Among 13 crystals with the spinel structure that contain oxygen, we look for one whose lattice parameter a comes to 8.2254 Å within 0.0400 Å, calculating the lattice parameter a with r2SCAN in VASP for one candidate after another. The candidates are listed below together with their mean atomic mass, which is known already.

| candidate | mean atomic mass (u) |
|---|---|
| NaTi2O4 | 26.1 |
| Au2MoO4 | 79.1 |
| In2CdO4 | 58.0 |
| CoNi2O4 | 34.3 |
| Ag2WO4 | 66.2 |
| V2AlO4 | 27.6 |
| Cr2NiO4 | 32.4 |
| GeFe2O4 | 35.5 |
| Mg2ZrO4 | 29.1 |
| CdRh2O4 | 54.6 |
| LiV2O4 | 24.7 |
| FeRh2O4 | 46.5 |
| V2CoO4 | 32.1 |

Among crystals with the spinel structure that contain oxygen, a higher mean atomic mass has mostly gone together with a larger lattice parameter a in earlier results. The search makes use of this tendency. We begin with V2CoO4, for which the calculation gives 8.3950 Å. As the last result is too high, we move to NaTi2O4, whose mean atomic mass is lower at 26.1 u, and obtain 8.6430 Å. That NaTi2O4 moves the result away from the target runs against the rule of thumb and indicates that more than the mean atomic mass is involved. The search continues from here. As the last result is too high, we move to LiV2O4, whose mean atomic mass is lower at 24.7 u, and obtain 8.2330 Å. This is the crystal that was sought, and the search ends here.